Which share of Ga replaced by Ti gives AlGa3O6 (R3) a formation energy of -3.006 eV/atom? We accept results within 0.040 eV/atom. The calculations use MACE 0.3.16 with MACE-MPA-0. The available settings are 0, 33.3, 66.7 and 100 %. Runs at any other setting are not possible.

We start at 0 %. The result is -2.282 eV/atom. We started at an extreme setting. The value there is too high. This leaves settings on one side only. Next comes 66.7 %, with a result of -2.698 eV/atom. We moved the right way but not far enough. At 100 % we get -3.005 eV/atom. The result at 100 %, -3.005 eV/atom, lies within the tolerance. We stop after three runs.

The table below lists all runs in the order they were made.

```
share replaced (%)	formation energy (eV/atom)
0	-2.282
66.7	-2.698
100	-3.005
```